Target: an isotopically pure lattice thermal conductivity at 300 K of 11.9 W/(m K) for CaTe (rock salt), within 0.2 W/(m K). The biaxial strain in the (001) plane is varied in PET-OMat-S runs with UPET. The only available settings are -3.6, -2.4, -1.2 and 0 %.

First run at 0 %: 8.9 W/(m K). The opening run took the outermost setting and fell short of the target. This leaves a single direction open. Moving to -2.4 % gives 11.8 W/(m K). That is close enough to the target of 11.9 W/(m K), and the search stops after two runs.